Objective: one of 11 silicon-doped crystals with a maximum gap near the Fermi level of 1.09 eV, to within 0.10 eV. Method: PBE in VASP 6.6.1, one candidate per run.

Previously calculated distances to the site's neighbours for all candidates are as follows.

\begin{tabular}{lrrr}
\hline
candidate & crystal structure & defect & mean distance to neighbours (Å) \\
\hline
ZnIn2GeO6 & R-3 & Si-doped, cell of 40 atoms & 1.8351 \\
ZrHfO4 & Cmmm & Si-doped, cell of 24 atoms & 1.8774 \\
KBe2BO3F2 & R32 & Si-doped, cell of 36 atoms & 1.6419 \\
BiFeO3 & R3c & Si-doped, cell of 30 atoms & 1.8621 \\
ZnGeO3 & R-3 & Si-doped, cell of 40 atoms & 1.8247 \\
BN & zinc blende & Si-doped, cell of 54 atoms & 1.7002 \\
AlGa2P3 & C222 & Si-doped, cell of 24 atoms & 2.2981 \\
AlGaO3 & R32 & Si-doped, cell of 40 atoms & 1.8487 \\
BP & I-4m2 & Si-doped, +1.5\% biaxial strain in the (001) plane, cell of 32 atoms & 2.1952 \\
AlSb & Cmc2\_1 & Si-doped, +1.2\% biaxial strain in the (11-20) plane, cell of 32 atoms & 2.7098 \\
Ga4GeO8 & C2/m & Si-doped, cell of 26 atoms & 1.8518 \\
\hline
\end{tabular}

Earlier results for silicon-doped crystals show that a larger distance to the site's neighbours mostly accompanies a smaller maximum gap near the Fermi level. This trend guides the choice of candidates.

The first candidate, Si-doped Ga4GeO8, gives a maximum gap near the Fermi level of 1.86 eV.

The next candidate, Si-doped BP, has a larger distance to the site's neighbours of 2.1952 Å, chosen because the last result was too high. Its result is 1.04 eV.

This crystal is therefore identified as the one sought, and no further candidates are examined.